### The strain normal to the plane of La3Ni2B2N3 (I4/mmm) as a function of biaxial strain in the (001) plane

We look for the biaxial strain in the (001) plane that brings the strain normal to the plane of La3Ni2B2N3 (I4/mmm) to -1.527 %, to within 0.200 %, calculating with r2SCAN in VASP 6.6.1. Only the settings -2.4, -1.2, +1.2 and +2.4 % were available for the calculations.

The first run, at +2.4 %, gives -1.862 %.

The value so far is too low. Since a crystal that is stretched in a plane usually gets thinner across it, the next setting should lie on the side that corrects this, so we try +1.2 %, which gives -0.991 %. Between the neighbouring settings +1.2 % and +2.4 %, the result passes from one side of -1.527 % to the other, yet neither value is within the tolerance. We therefore keep +2.4 %, which gives -1.862 %. A straight line through the two results suggests that the target would be met at about +1.9 %.